Calculations with rev-vdW-DF2 in CP2K 2026.2 are used to find, among 11 crystals of four elements, a crystal with a mean nearest-neighbour distance of 2.188 Å, within 0.030 Å. The candidates are treated one at a time.

For all candidates, the mean atomic mass is known in advance and is given below.

```
candidate,structure,mean atomic mass (u)
Si4GeSn2C5,Cm,40.20
GaB3P2N2,Cm,24.01
TaW3Se2S6,Imm2,90.23
ScTaSb2Cl2,P2/m,90.05
W4TeSe4S3,P3m1,106.25
Hf2Ru3MoSi3,Amm2,93.38
CaYAsS,P4/mmm,58.99
CoNiPt2Si4,Pm,77.52
ZrPtP2Br2,Pm,84.68
W2Mo2Te7Se,Pm,127.65
AlGaCu2S4,I-4,44.00
```

Among crystals of four elements, a higher mean atomic mass has generally been found to accompany a larger mean nearest-neighbour distance in earlier results. The selection of candidates is guided accordingly. As the first candidate, CoNiPt2Si4 is calculated, yielding a mean nearest-neighbour distance of 2.330 Å. This value is too high, so a crystal with a lower mean atomic mass is considered next: AlGaCu2S4, whose mean atomic mass is 44.00 u. It gives 2.292 Å. Since the result exceeds the target, the next candidate is chosen with a lower mean atomic mass. This is Si4GeSn2C5, with a mean atomic mass of 40.20 u, and its calculation yields 1.973 Å. After three runs, the search ends without a match. The results so far, read together with the rule that guided the search, place the wanted crystal at a mean atomic mass between 40.20 u and 44.00 u. However, none of the remaining candidates falls within this interval. The closest result was that of AlGaCu2S4, at 2.292 Å, against a target of 2.188 Å.